This search covers 11 crystals of space group P4mm that contain ruthenium. The target is a maximum zone-centre phonon frequency without LO shift of 195 cm⁻¹, within 5 cm⁻¹. We run MACE-MPA-0 in MACE for one candidate at a time.

Below is the mean atomic mass of each candidate. These values are already known.

| candidate | mean atomic mass (u) |
|---|---|
| MnNi9PtRu | 73.28 |
| NiRuSiGe | 65.12 |
| SrTaRu2Si2 | 87.81 |
| SrHfRu2Si2 | 87.40 |
| Al2CoRu | 53.49 |
| PtRuSiGe | 99.22 |
| Co3Au3Ru2 | 121.23 |
| AlInCoRu | 75.45 |
| TaCo3Ru3Mo | 94.61 |
| PdRuSiGe | 77.05 |
| SrNbRu2Si2 | 73.14 |

This rule holds for crystals of space group P4mm that contain ruthenium in earlier results: if the mean atomic mass is higher, the maximum zone-centre phonon frequency without LO shift is mostly lower. It guides the search.

1. First we calculate PdRuSiGe. Its maximum zone-centre phonon frequency without LO shift is 314 cm⁻¹.
2. The result is too high. Next comes a crystal with a higher mean atomic mass. We take Co3Au3Ru2 (121.23 u) and get 196 cm⁻¹.

This value is close enough to 195 cm⁻¹. We have found our crystal.